## Solution sheet: longitudinal speed of sound of crystals of space group P2/m

The candidates are 12 crystals of space group P2/m. The goal is a longitudinal speed of sound of 7.27 km/s, within 0.20 km/s. We calculate the longitudinal speed of sound of one candidate after another, with PET-OMAD-S in UPET.

Earlier calculations give the volume per atom of each candidate. The table lists them.

| candidate | volume per atom (Å³) |
|---|---|
| Au3PtSn4 | 21.7 |
| CuAu3Sn2Sb2 | 21.8 |
| Cu3PtSn4 | 18.8 |
| Ti3Ta2NbC6 | 10.4 |
| Y6ScGaN8 | 13.3 |
| Sc2AlInN4 | 10.8 |
| Ta3Nb | 17.6 |
| Nb3Ag | 17.3 |
| BaSrBrN | 26.4 |
| SrHf5 | 23.9 |
| Ag3PtSn4 | 21.8 |
| TaNbSb4 | 22.2 |

Earlier results for crystals of space group P2/m show that a larger volume per atom mostly goes with a lower longitudinal speed of sound. We use this to choose.

The calculation for CuAu3Sn2Sb2 comes first. It gives a longitudinal speed of sound of 3.33 km/s. The result is below the target. We pick a crystal with a smaller volume per atom. This is Sc2AlInN4, at 10.8 Å³. It gives 8.17 km/s. Draw a straight line through the last two results. It meets the target at a volume per atom of about 12.8 Å³. So we try Y6ScGaN8, whose volume per atom is 13.3 Å³. It gives 7.12 km/s. This crystal matches the target. The search ends.